For AlN (P6_3/mmc), the minimum direct gap is to be brought to 3.38 eV within 0.03 eV by choosing the thickness of a film with (0001) faces. Runs use PBE in CP2K 2026.2. Calculations are limited to 6.3, 10.4, 14.6 and 18.8 Å.

The first run, at 14.6 Å, gives 3.49 eV. Too high. The direction is not yet known, so a second run is made at 18.8 Å. It gives 3.38 eV. That is within the tolerance, so the search ends here.